Question: which biaxial strain in the (001) plane brings the density of TaNbO5 (Pmc2_1) to 5.07 g/cm³, within 0.01 g/cm³? We use PBEsol calculations in VASP to find out. The available settings are -2.25, -1.5, -0.75 and 0 %. No other values can be used.

First we calculate at 0 %. This gives 4.85 g/cm³. So far the result is too low. We use a known fact here: stretching a crystal usually lowers its density. This points to -1.5 %, which gives 5.00 g/cm³.

From the last two runs, a straight line points to about -2.20 %. We use -2.25 %, the nearest available setting. The result is 5.07 g/cm³. That meets the target of 5.07 g/cm³. No more runs are needed.